Crystals that contain sulfur: picking a crystal with the desired band gap

The target is a band gap of 0.835 eV, with a tolerance of 0.100 eV, among 14 crystals that contain sulfur. Each candidate is calculated separately with G0W0@PBEsol in VASP. These runs start from structures that had already been relaxed with PBE. The following list gives the mean atomic mass of each candidate, known in advance.

| candidate | structure | mean atomic mass (u) |
|---|---|---|
| ScTlS2 | P6_3/mmc | 78 |
| BeS | zinc blende | 21 |
| CsLiSO | P3m1 | 47 |
| TlBiS2 | R-3m | 119 |
| Li8SeS3 | Pm-3m | 19 |
| KBiS2 | R-3m | 78 |
| Be4Se3S | P-43m | 38 |
| ZnS | P6_3mc | 49 |
| NaLiTaNbS6 | R3 | 50 |
| Li4SeS | P4/mmm | 23 |
| Li3PS4 | I-42m | 23 |
| Na3SbSeS3 | R3m | 46 |
| Be2SeS | P-4m2 | 32 |
| Pb4Se3S | Pm-3m | 137 |

Earlier results for crystals that contain sulfur show that those with a higher mean atomic mass mostly have a smaller band gap. That guides the choice of the next candidate.

1. Starting with NaLiTaNbS6, the calculated band gap is 1.586 eV.
2. That is too high, so the next pick has a higher mean atomic mass: ScTlS2, with 78 u. It gives 1.512 eV.
3. Too high. The next candidate is TlBiS2, whose mean atomic mass is higher at 119 u, and it gives 0.847 eV.

That is within the tolerance, so this crystal is the one being looked for.